At which share of Pt replaced by Ni does the density of Pt4Si3Ge (Pm) reach 12.087 g/cm³, within 0.300 g/cm³? Calculations with SevenNet-0 in SevenNet 0.13.0 answer this. Calculations are available only at the following settings: 0, 25, 50, 75 and 100 %.

A first calculation at 25 % yields 11.148 g/cm³. The result falls short of the target. A second run at 50 %, needed to find the direction, yields 9.765 g/cm³. A straight line through the last two runs reaches the target at about 8 %. The nearest available setting is 0 %, which gives 12.197 g/cm³. This lies within the tolerance of the target, so the search ends after three runs.